Goal: find among 16 films that contain arsenic one with an electron affinity of 4.580 eV within 0.050 eV. Candidates are calculated one after another using LDA in VASP.

Known band gaps from earlier calculations, listed by candidate:

| candidate | crystal structure | film | band gap (eV) |
|---|---|---|---|
| Ga2InSbAs2(11-20) | P3m1 | 8.4 Å | 0.8 |
| Al2Ga2InAs5(010) | Imm2 | 4.0 Å | 1.4 |
| Al3In2As3P2(11-20) | R3m | 4.0 Å | 1.8 |
| AlIn2As2P(010) | Cm | 4.1 Å | 1.6 |
| GaInAsN(11-20) | R3m | 7.1 Å | 0.2 |
| MgSiAs2(110) | I-42d | 10.5 Å | 0.9 |
| In2SbAs(110) | – | 9 Å, As at the surface | 0.6 |
| CdHgAsI(11-20) | R3m | 6.7 Å | 1.5 |
| GaAs(110) | Pa-3 | 12.2 Å | 0.2 |
| CaBe2As2(11-20) | P-3m1 | 11.4 Å | 1.0 |
| Al3BAs4(11-20) | R3m | 3.8 Å | 1.5 |
| GaInAsP(11-20) | R3m | 8.1 Å | 1.1 |
| Al3As2P(100) | I-4m2 | 9.9 Å | 0.7 |
| SrAgAs(11-20) | P6_3/mmc | 4.4 Å | 0.6 |
| Ga3Sb2As(100) | I-4m2 | 4.2 Å | 0.7 |
| Ga2SbAs(11-20) | – | 8 Å, As at the surface | 1.1 |

Among films that contain arsenic, a larger band gap mostly goes with a smaller electron affinity. This is known from earlier results. The search uses it to pick candidates. Starting candidate: Al3In2As3P2(11-20), with 3.952 eV. The value is too low, so the search moves to a smaller band gap. GaInAsP(11-20) has 1.1 eV, and its result is 4.197 eV. That is too low. Next comes a crystal with a smaller band gap: Ga3Sb2As(100), at 0.7 eV. It gives 4.251 eV. The result is below the target. GaInAsN(11-20) has a smaller band gap (0.2 eV) and is tried next. It gives 4.544 eV. The target was 4.580 eV. This crystal meets it. No further candidates are needed.